Among 12 films that contain zinc, I search for a surface energy of 0.43 J/m² within 0.05 J/m², using r2SCAN+D4 in the unnamed plane-wave code for one candidate after another.

From earlier calculations, I already have the mean nearest-neighbour distance for every candidate:

| candidate | crystal structure | film | mean nearest-neighbour distance (Å) |
|---|---|---|---|
| MgZn4O5(100) | C2/m | 8.7 Å | 1.97 |
| Mg2Zn3Te5(010) | R3m | 4.4 Å | 2.61 |
| Zn2GaNO2(100) | Cmc2_1 | 14.4 Å | 1.91 |
| Mg3ZnO4(110) | P4/mmm | 8.5 Å | 2.09 |
| ZnCd3O4(010) | C2/m | 4.9 Å | 2.03 |
| ZnBe3TeSe2S(010) | Cm | 7.6 Å | 2.16 |
| ZnHgO2(11-20) | P3m1 | 5.1 Å | 1.90 |
| SrZnO2(010) | Pnma | 5.0 Å | 2.00 |
| ZnHgSe2(100) | Pna2_1 | 14.3 Å | 2.46 |
| ZnCdO2(110) | P4/mmm | 9.0 Å | 2.16 |
| Zn2Cd2SeS3(11-20) | R3m | 8.0 Å | 2.37 |
| MgZnO2(110) | P4/mmm | 12.7 Å | 2.11 |

Earlier results for films that contain zinc show that those with a larger mean nearest-neighbour distance mostly have a lower surface energy. I used this to choose among the candidates. Starting with MgZnO2(110), I obtain a surface energy of 1.10 J/m². That is too high, so I take a crystal with a larger mean nearest-neighbour distance next: ZnHgSe2(100), with 2.46 Å. It gives 0.35 J/m². A linear estimate gives a mean nearest-neighbour distance of about 2.42 Å. The nearest remaining candidate is Zn2Cd2SeS3(11-20) with 2.37 Å, and its result is 0.52 J/m². The search ends here with no match. Judging by what I have computed and by the rule I followed, the mean nearest-neighbour distance should lie between 2.37 Å and 2.46 Å. Among the candidates I have not yet tried, none lies there. Of all the crystals I did compute, ZnHgSe2(100) came closest, with 0.35 J/m².